Adjustment of biaxial strain in the (001) plane to reach a prescribed strain normal to the plane for Si3N4 (Fd-3m)

For Si3N4 (Fd-3m), the biaxial strain in the (001) plane giving a strain normal to the plane of −0.37 % within 0.09 % is located with CHGNet 0.3.0 calculations in the chgnet package. The settings available for runs are limited to -1, -0.5, +0.5 and +1 %.

At −1 %, a value of 1.12 % is obtained. It is known that a crystal that is stretched in a plane usually gets thinner across it. With the current value too high, +0.5 % was therefore chosen next, and −0.38 % was obtained. With this, −0.37 % is matched within the tolerance after two runs, and the search is closed.